At which uniaxial strain along x does the volume per atom of Na3Sb (P6_3/mmc) reach 28.01 Å³, within 0.04 Å³? Calculations with PBEsol in the unnamed code answer this question. Only the following settings are available for the runs: -3, -2.25, -1.5, -0.75 and 0 %.

The first run, at 0 %, gives 28.88 Å³. It is known that stretching a crystal usually gives it more volume. As the current value is too high, the next setting is -1.5 %, and it gives 28.44 Å³. From a linear estimate through the last two runs, the target lies at about -2.97 %. The closest setting, -3 %, gives 28.01 Å³. That is close enough to 28.01 Å³, so the search stops after three runs.